### Finding the pressure that gives BaSn2PbO6 (P4/mmm) a chosen lattice parameter a

For BaSn2PbO6 (P4/mmm), the lattice parameter a depends on the pressure. We look for the setting that gives 4.094 Å, within 0.008 Å, using PET-OMat-S in UPET. The choice is restricted. Runs are possible at 0, 5, 10 and 15 GPa, and not at values in between.

Our first run is at 0 GPa. It yields 4.161 Å. Here the result is too high. Since pressure usually shortens the lattice parameters, we can tell where to look rather than guess. The next run uses 5 GPa, and it yields 4.115 Å. The direction was right and the step too short. A run further on, at 15 GPa, gives 4.041 Å. Following the straight line through the last two runs leads to about 7.8 GPa. So the next run is at 10 GPa, which yields 4.075 Å. No setting gives a result within the tolerance. The target, 4.094 Å, lies between the results for the neighbours 5 GPa and 10 GPa. The closer of these is 10 GPa, at 4.075 Å. If we interpolate linearly, the target would be reached at about 7.6 GPa.